The question is at which share of Mg replaced by Cd the entropy at 298 K of CaMg2Sb2 (P-3m1) reaches 35.88 J/(K·mol of atoms), within 0.50 J/(K·mol of atoms), and PBEsol calculations in VASP are used to find it. Keep in mind that the available settings are limited to 0, 25, 50, 75 and 100 %.

Starting at 100 %, the calculation yields 45.77 J/(K·mol of atoms). The first run used the setting at the very end of the range, and its result was too high, so the search continued with the settings on the only side left, beginning with 75 %. It gave 43.19 J/(K·mol of atoms). Following a linear estimate based on the last two runs, the target lies near 4 %. The nearest available choice, 0 %, gives 36.11 J/(K·mol of atoms). The result is within the tolerance, which ends the search after three runs.

The table below lists every run from the steps above, in the order they were carried out.

```json
[
  {"share replaced (%)": 100, "entropy at 298 K (J/(K·mol of atoms))": 45.77},
  {"share replaced (%)": 75, "entropy at 298 K (J/(K·mol of atoms))": 43.19},
  {"share replaced (%)": 0, "entropy at 298 K (J/(K·mol of atoms))": 36.11}
]
```